Screening crystals of space group Cm that contain nitrogen by density

We search 10 crystals of space group Cm that contain nitrogen for one with a density of 2.959 g/cm³, within 0.100 g/cm³. One candidate at a time is calculated with GFN1-xTB in tblite.

Below, the candidates are listed together with their mean atomic mass, which is known beforehand.

\begin{tabular}{lr}
\hline
candidate & mean atomic mass (u) \\
\hline
YGa5N6 & 43 \\
ScGa2In3N6 & 51 \\
Ga4As2PN & 59 \\
AlB3P2N2 & 19 \\
AlB6As3N4 & 27 \\
B4AsN3 & 20 \\
Al3GaAs3N & 49 \\
B4SbN3 & 26 \\
B4P3N & 19 \\
In5As4N & 89 \\
\hline
\end{tabular}

Earlier results for crystals of space group Cm that contain nitrogen show that those with a higher mean atomic mass mostly have a higher density. This rule guides the choice of the next candidate. First, In5As4N is calculated. The result is a density of 5.919 g/cm³. Too high. Following the rule of thumb, we pick AlB6As3N4, with a lower mean atomic mass of 27 u. The result is 4.636 g/cm³. To lower the result, we choose a lower mean atomic mass. The candidate AlB3P2N2 (19 u) gives 2.956 g/cm³. This crystal meets the target of 2.959 g/cm³ within the tolerance. The search ends here, after three runs.